For NbB2 (P6/mmm), we ask which thickness of a film with (10-11) faces gives a surface energy of 1.84 J/m², with a tolerance of 0.01 J/m², and answer it with r2SCAN runs in VASP 6.6.1. Runs can be performed at 4.2, 8.3, 12.5 and 16.6 Å, but not at any intermediate setting.

Starting at 4.2 Å, we obtain 2.13 J/m².

A value that is too high at an end setting leaves only one direction open. Moving that way, we try 8.3 Å next and find 1.84 J/m². This lies within the tolerance, which completes the search.